The goal is the biaxial strain in the (0001) plane at which PtSn (NiAs type) has a basal-plane phonon-limited resistivity at 300 K of 6.69 μΩ cm, to within 0.10 μΩ cm. Each run uses PBEsol in the unnamed code. The available settings are -3.6, -2.4, -1.2 and 0 %. No others can be computed.

Start at 0 %. This gives 6.18 μΩ cm. The result is too low, and the first run sat at the edge of the range. So only one direction is left. Running -1.2 % gives 6.21 μΩ cm. That is closer, yet still short of the target. So we continue to -2.4 % and get 6.73 μΩ cm. Close enough to the target of 6.69 μΩ cm. The search ends after three runs.